Biaxial strain in the (110) plane required for a target volume per atom in Hg4TeSeS2 (P-4m2)

For Hg4TeSeS2 (P-4m2), the biaxial strain in the (110) plane is sought at which the volume per atom equals 28.82 Å³ to within 0.02 Å³. The runs are done with PBEsol in VASP. The available settings are limited to 0, +1.2, +2.4 and +3.6 %.

The run at 0 % comes first and gives 28.54 Å³. It is known that stretching a crystal usually gives it more volume. The value so far being too low, +2.4 % was chosen next and gave 28.83 Å³. The target of 28.82 Å³ is met within the tolerance, and the search is complete.